SevenNet-l3i5 calculations in SevenNet, done one candidate at a time, are used to find which of 9 crystals of three elements has an elastic constant C33 within 10 GPa of 423 GPa. From earlier calculations we already know the mean nearest-neighbour distance of every candidate, as the following table shows.

```
candidate  structure  mean nearest-neighbour distance (Å)
ThSeO         P4/nmm                                 2.65
AlNi4Si        P-6m2                                 2.34
NiPt2Sn       P4/mmm                                 2.81
NaEuCd2       P4/mmm                                 3.38
MgZn2S3         P3m1                                 2.37
Pt2BC2        I4/mmm                                 1.73
ZnPbTe2         P3m1                                 2.80
TiMoN         I4_1md                                 2.07
SmB5C           P4mm                                 1.80
```

The choice is guided by earlier results for crystals of three elements, in which a larger mean nearest-neighbour distance mostly goes with a lower elastic constant C33.

Starting with MgZn2S3, we obtain 114 GPa. Since the result is below the target, the next candidate should have a smaller mean nearest-neighbour distance. We choose SmB5C (1.80 Å), which gives 382 GPa. The value is too low. Pt2BC2, whose mean nearest-neighbour distance is smaller at 1.73 Å, comes next and gives 1005 GPa. After three runs, we stop the search without having found the crystal we were looking for. The rule we followed, together with the values obtained so far, places the wanted mean nearest-neighbour distance between 1.73 Å and 1.80 Å. No candidate left on the list lies in that interval. The nearest value we obtained was 382 GPa, for SmB5C.